The aim of this search is to identify, among 11 films with (010) faces, one whose electron affinity equals 5.185 eV to within 0.080 eV. Each candidate was calculated individually with GPAW 26.7.0 at the PBEsol level. The table below gives the band gap of each candidate, taken from earlier calculations.

| candidate | crystal structure | film | band gap (eV) |
|---|---|---|---|
| KTlO(010) | C2/m | 7.2 Å | 1.42 |
| Zn2CdO3(010) | Imm2 | 10.0 Å | 0.79 |
| ZnCd3Ge4N8(010) | – | 14 Å, Zn at the surface | 1.06 |
| Si2As2O(010) | Cmc2_1 | 12.6 Å | 0.50 |
| Na2MnCl4(010) | Pbam | 5.9 Å | 1.79 |
| Ge2PNO(010) | Cc | 9.3 Å | 1.24 |
| Al2InP3(010) | Imm2 | 5.9 Å | 0.34 |
| Ga2S3(010) | Cc | 9.6 Å | 1.91 |
| Al4GaSb5(010) | Imm2 | 10.9 Å | 0.45 |
| In6Sb2AsP3(010) | Cm | 13.0 Å | 0.65 |
| AlGa3SbAs3(010) | Cm | 10.2 Å | 0.57 |

Previous results for films with (010) faces show a general tendency for the electron affinity to be smaller when the band gap is larger, and candidates were chosen with this in mind.

The calculation for Ga2S3(010), the first candidate, gives 4.311 eV.

Since the result is too low, a candidate with a smaller band gap was selected, namely KTlO(010) (1.42 eV), which gives 2.268 eV.

Contrary to the expected trend, KTlO(010) moves the result away from the target, so the band gap cannot be the sole guide. Being below the target, this result points to a smaller band gap. Al2InP3(010), with 0.34 eV, was therefore calculated next and gives 5.220 eV.

This is the crystal sought, identified after three runs.